### Finding the biaxial strain in the (110) plane at which SiO2 (rutile) reaches a given minimum direct gap

At which biaxial strain in the (110) plane does SiO2 (rutile) have a minimum direct gap of 4.9 eV, within 0.1 eV? The calculations below, done with rSCAN in GPAW 26.7.0, answer this. The crystal structures had been relaxed with PBEsol before these calculations. Settings other than 0, +1.5, +3 and +4.5 % cannot be run.

The first setting is 0 %. The result is 6.3 eV. With the first run at the limit of the range giving a value that was too high, every remaining setting lies on one side of it. Next in line was +3 %, which gave 5.3 eV. A linear estimate through the last two runs gives about +4.2 %. +4.5 % is the nearest setting there, with 4.8 eV. The result is within the tolerance. The search is finished after three runs.